The aim is to find, among 12 films with (110) faces, one with an electron affinity of 4.67 eV within 0.10 eV. Candidates are calculated one by one using HSE06@PBE in GPAW. Before these calculations, all structures had been relaxed with PBEsol.

Earlier calculations give the following values of band gap for the candidates.

| candidate | crystal structure | film | band gap (eV) |
|---|---|---|---|
| Cs2RbI3(110) | I4/mmm | 3.8 Å | 4.7 |
| MgO(110) | rock salt | 8.9 Å | 3.7 |
| InAlN2(110) | P4/mmm | 4.4 Å | 1.1 |
| Rb4HCl3(110) | P4/mmm | 6.5 Å | 3.9 |
| ZrGeTe4(110) | Cmc2_1 | 3.8 Å | 1.8 |
| LiI(110) | rock salt | 10.5 Å | 4.5 |
| ZnBeO2(110) | I-42d | 9.0 Å | 4.6 |
| GaN(110) | zinc blende | 8.1 Å | 2.8 |
| Cd2As2O7(110) | C2/m | 16.4 Å | 3.5 |
| ZrHfO4(110) | I4_1/a | 7.1 Å | 5.6 |
| Cs2SnI4Br2(110) | Imm2 | 6.6 Å | 1.6 |
| MgSiP2(110) | I-42d | 16.2 Å | 1.9 |

The search draws on a trend seen in earlier results for films with (110) faces, where a larger band gap mostly comes with a smaller electron affinity. The calculation for GaN(110), the first candidate, yields an electron affinity of 3.89 eV. The result lies below the target. We therefore move to a smaller band gap and try MgSiP2(110) (1.9 eV), which gives 4.04 eV. As the value falls short of the target, a crystal with a smaller band gap is chosen next. This is Cs2SnI4Br2(110), at 1.6 eV, and the result is 4.72 eV. As this falls within the tolerance, the search ends with this crystal after three runs.